A value of the pressure is looked for at which the mean nearest-neighbour distance of BiSbTe3 (P3m1) lies within 0.001 Å of 3.068 Å. The calculations are done in SIESTA with PBEsol+D3. The choice of settings is limited, since a run can be set up only at 0, 0.5, 1 and 2 GPa.

At 1 GPa, the first run gives 3.062 Å. A value that is too low has been obtained. As pressure usually brings the atoms closer together, the next run is made at 0 GPa. This run yields 3.073 Å. If a straight line is drawn through the last two results, the target is reached at about 0.45 GPa. The run is made at the nearest available setting, 0.5 GPa, and gives 3.068 Å. The target is therefore met within the tolerance, and the search ends here after three runs.